The aim here is to find the pressure at which the lattice parameter c of SnBiSbS4 (I-4m2) reaches 11.331 Å, to within 0.020 Å. This was done with calculations using optB88-vdW in CP2K 2026.2. For this part of the report, the only settings that could be modelled were 0, 1, 2 and 3 GPa.

A first run was made at 0 GPa, and the result is 11.365 Å.

It is known that pressure usually shortens the lattice parameters. As the result up to this point was too high, this pointed towards 1 GPa, which gave 11.275 Å. No setting gave a result within the tolerance. The target of 11.331 Å lies between the results for 0 GPa and 1 GPa, which are neighbouring settings, but neither is close enough. The nearer of the two is 0 GPa, with 11.365 Å, and a straight line between the two results reaches the target at about 0.4 GPa.